Problem: which of the 13 indium vacancies has a defect formation energy of 2.21 eV, to within 0.20 eV? The defect formation energy is calculated with MACE-MPA-0 in MACE 0.3.16, one candidate at a time.

For reference, earlier calculations provide the outward shift of the neighbours of every candidate:

```
candidate,crystal structure,defect,mean outward shift of neighbours (Å)
Sc2GaIn2N5,R3m,"In vacancy (site 2 of 2), cell of 29 atoms",0.15
AlGa3In2P6,Cm,"In vacancy (site 1 of 2), cell of 23 atoms",-0.22
GaIn5P6,P-4m2,"In vacancy (site 3 of 3), cell of 23 atoms",-0.23
Al2GaInN4,Pm,"In vacancy, cell of 31 atoms",0.06
In2O3,R-3c,"In vacancy, cell of 29 atoms",0.21
InAlSb2,P3m1,"In vacancy (site 1 of 3), cell of 35 atoms",-0.40
GaIn3Sb2As2,Pm,"In vacancy (site 1 of 3), cell of 31 atoms",-0.43
AlInCu2O4,C2/m,"In vacancy, −0.5% biaxial strain in the (001) plane, cell of 31 atoms",0.13
AlInSbAs,P3m1,"In vacancy, cell of 35 atoms",-0.26
Al4InN5,R3m,"In vacancy, cell of 39 atoms",0.02
GaIn3O6,R3,"In vacancy (site 2 of 3), cell of 39 atoms",0.16
InCuO2,R-3m,"In vacancy, cell of 27 atoms",0.27
ScAlIn2O6,R3,"In vacancy (site 2 of 2), cell of 39 atoms",0.17
```

We are guided by earlier results for indium vacancies: where the outward shift of the neighbours is larger, the defect formation energy is mostly higher as well.

The calculation for the In vacancy in GaIn3Sb2As2, taken first, gives 1.21 eV. The value is too low. Moving to a larger outward shift of the neighbours, the In vacancy in GaIn5P6 (-0.23 Å) gives 3.45 eV. A linear estimate from the last two results gives an outward shift of the neighbours of roughly -0.34 Å. The closest remaining candidate is the In vacancy in InAlSb2, at -0.40 Å, which gives 1.23 eV. From the last two results, a straight line places the target at about -0.32 Å in outward shift of the neighbours. We take the In vacancy in AlInSbAs (-0.26 Å) and obtain 1.68 eV. Conclusion: the search, which took four runs, did not turn up a suitable crystal. By the guiding rule and the values obtained, the outward shift of the neighbours ought to lie between -0.26 Å and -0.23 Å. No untried candidate is in that range. The result nearest to it came from the In vacancy in AlInSbAs, at 1.68 eV.